Search for a given minimum direct gap among crystals that contain boron

For 12 crystals that contain boron, the minimum direct gap is calculated successively with HSE06@PBE in GPAW until one is found with a value of 5.21 eV, within 0.20 eV. Structural relaxation preceded these calculations and was performed with PBEsol. For all candidates, the mean atomic mass is available beforehand and appears in the table that follows.

| candidate | structure | mean atomic mass (u) |
|---|---|---|
| AlBN2 | P-4m2 | 16.45 |
| AlGa2BP4 | P3m1 | 37.64 |
| AlBAsN | Pmc2_1 | 31.68 |
| Al2BP3 | P3m1 | 26.28 |
| Al2BSb3 | I-4m2 | 71.68 |
| B6PN5 | R3 | 13.82 |
| RbBe2BO3F2 | R32 | 22.26 |
| InB5As6 | Cm | 51.53 |
| BaGaBH2O3 | P6_3/m | 33.48 |
| AlBPN | R3m | 20.69 |
| InB3N4 | P-43m | 25.41 |
| InBSbP | P3m1 | 69.59 |

Among crystals that contain boron, previous calculations indicate that a higher mean atomic mass generally accompanies a smaller minimum direct gap. The search is directed accordingly. The first candidate is RbBe2BO3F2, and its minimum direct gap comes out at 7.93 eV. Since the value exceeds the target, the search turns to a crystal with a higher mean atomic mass, namely InB5As6 (51.53 u). The result is 1.71 eV. A linear estimate based on the last two calculations gives a mean atomic mass of approximately 35.06 u. The search continues with BaGaBH2O3, whose mean atomic mass of 33.48 u is the nearest available, and obtains 5.37 eV. With this value the search is complete, as this crystal meets the requirement.